We searched for the pressure that gave BaZrSe3 (P6_3/mmc) a mean nearest-neighbour distance of 2.865 Å, within 0.002 Å. The calculations used MACE-MPA-0 in MACE. Runs were possible only at 0, 1, 2 and 3 GPa.

The first run was at 0 GPa. It gave 2.892 Å. Pressure usually brings the atoms closer together. The value so far was too high, so this fixed the side to search. We ran 2 GPa and obtained 2.864 Å. That met the tolerance. The search was over after two runs. The runs, interpolated, put exactly 2.865 Å at about 1.93 GPa.